# Tuning the volume per atom of ZrO2 (Pca2_1) by biaxial strain in the (100) plane

For ZrO2 (Pca2_1), the biaxial strain in the (100) plane is adjusted until the volume per atom comes to 11.131 Å³, within 0.030 Å³. The volume per atom is calculated with rigid-ion Morse in LAMMPS 22 Jul 2025. Runs are available only at -3.6, -2.4, -1.2 and 0 %.

The search starts at 0 %. The result is 11.412 Å³.

The last result was too high. The next setting was chosen on the side indicated by a known effect. That effect is that stretching a crystal usually gives it more volume. With -2.4 %, the value is 11.066 Å³.

Since the target is between the results at -2.4 % and 0 %, the next run is at -1.2 %. It gives 11.236 Å³.

No setting meets the target of 11.131 Å³. The two neighbouring settings -2.4 % and -1.2 % give results on either side of it. Both miss the tolerance. The best available setting is -2.4 %, which gives 11.066 Å³. Linear interpolation puts the target near -1.9 %.